This search looked for the biaxial strain in the (010) plane at which Mg2TiO4 (Imma) had a volume per atom of 11.39 Å³, within 0.05 Å³. All runs used rigid-ion Morse in LAMMPS. Only the settings -3, -1.5, 0, +1.5 and +3 % were accessible to the calculations.

At 0 %, the first calculation gave 10.99 Å³.

The value at that point was too low. Since stretching a crystal usually gives it more volume, the next run used +1.5 %, which gave 11.22 Å³.

A linear estimate from the last two runs put the target at about +2.6 %, so we ran at +3 %, the closest setting available. It gave 11.48 Å³.

The search ended without a match. Between +1.5 % and +3 %, which are neighbours among the available settings, the result crossed 11.39 Å³, yet neither value was close enough. Of the two, +3 % was closer with 11.48 Å³. Interpolating linearly gave an estimate of about +2.5 %.

The following table records every run, in the sequence in which it was done.

```
strain (%),volume per atom (Å³)
0,10.99
1.5,11.22
3,11.48
```